### Tuning the mean nearest-neighbour distance of GaInAs2 (P-4m2) by adjusting the pressure

We set out to find which pressure gives GaInAs2 (P-4m2) a mean nearest-neighbour distance of 2.464 Å, within 0.004 Å, by calculating with revTPSS in VASP. The choice is limited, as the calculations can be carried out only at 0, 1.5, 3, 4.5 and 6 GPa.

A first calculation at 0 GPa comes out at 2.521 Å. At this point the value is too high. It is well established that pressure usually brings the atoms closer together, so 1.5 GPa is the sensible next step. It gives 2.500 Å. A linear estimate from the last two runs points to roughly 4.1 GPa, so the next run is at 4.5 GPa, the nearest available, giving 2.465 Å. The result is within the tolerance, so the search finishes after three runs.